The minimum optical phonon frequency of PtRu (P4/mmm) should come to 152.4 cm⁻¹, within 0.5 cm⁻¹. Calculations in VASP with r2SCAN show at which shear strain between [001] and [100] this happens. Runs are possible only at 0, +1.12, +2.25 and +3.38 %.

The first run, at +1.12 %, gives 155.8 cm⁻¹.

The value lies above the target, and a single point gives no direction. We therefore try 0 % and get 157.1 cm⁻¹.

A linear estimate places the target at about +4.0 %. Since +3.38 % is the nearest available setting, the next run uses it and gives 146.9 cm⁻¹.

The runs at +1.12 % and +3.38 % enclose the target. Between them lies +2.25 %, which gives 152.2 cm⁻¹.

This lies within the tolerance, so the search ends after four runs.

Between the runs, an interpolation puts exactly 152.4 cm⁻¹ at about +2.19 %.

All runs described above appear here in the order of their execution.

```
strain (%)  min. optical phonon at Γ (cm⁻¹)
1.12                                  155.8
0                                     157.1
3.38                                  146.9
2.25                                  152.2
```